The search looks among 11 films with (110) faces for one with an ionisation energy of 6.144 eV ± 0.200 eV. Candidates are calculated one by one with RPBE in SIESTA. The geometries come from a prior relaxation with PBEsol. Earlier calculations already provide the band gap for each candidate. These values are:

\begin{tabular}{lrrr}
\hline
candidate & crystal structure & film & band gap (eV) \\
\hline
AlN(110) & zinc blende & 7.7 Å & 2.46 \\
ScPO4(110) & I4\_1/amd & 7.0 Å & 4.11 \\
CuBr(110) & zinc blende & 11.9 Å & 1.52 \\
ScN(110) & rock salt & 9.5 Å & 0.43 \\
TiO2(110) & C2/m & 3.6 Å & 3.19 \\
Si3Ge2(110) & C2/m & 7.7 Å, H-capped & 1.61 \\
SiO2(110) & – & 9 Å, O at the surface & 3.43 \\
ReMoTe2S2(110) & Imm2 & 10.0 Å & 0.20 \\
YSc2N3(110) & I4/mmm & 4.6 Å & 0.37 \\
BaZnF4(110) & Cmc2\_1 & 4.0 Å & 5.68 \\
ZrHfO4(110) & I4\_1/a & 7.1 Å & 3.58 \\
\hline
\end{tabular}

Earlier results for films with (110) faces show that those with a larger band gap mostly have a higher ionisation energy. This guides the choice of candidates.

1. The search begins with SiO2(110), which gives 7.594 eV.
2. Too high. Next is Si3Ge2(110), whose band gap is smaller at 1.61 eV. Result: 4.764 eV.
3. A linear estimate from the last two results points to a band gap near 2.50 eV. The closest remaining candidate is AlN(110), at 2.46 eV, with 5.319 eV.
4. The result falls short of the target. Moving to a larger band gap, we take TiO2(110) (3.19 eV), which gives 7.227 eV.

No untried candidate has a band gap between 2.46 eV and 3.19 eV, the range that the results and the search rule point to. The search therefore ends without a result after four runs. The closest computed value was AlN(110)'s, 5.319 eV.